Here the task is to find the biaxial strain in the (001) plane that brings the volume per atom of FeCuO2 (C2/m) to 10.912 Å³, with a tolerance of 0.030 Å³. The runs are done with PBEsol in VASP. Runs are possible at -1.2, 0, +1.2 and +2.4 %, and at no other settings.

At -1.2 % I obtain 10.719 Å³. Since the value is too low and stretching a crystal usually gives it more volume, I shift to +1.2 %. The result there is 11.115 Å³. A linear estimate based on the last two runs points to about 0.0 %. At 0 %, the nearest available setting, the result is 10.920 Å³. This is near enough to 10.912 Å³, and the search is finished.

The next table gathers the runs described so far, listed in the order I ran them.

```
strain (%),volume per atom (Å³)
-1.2,10.719
1.2,11.115
0,10.920
```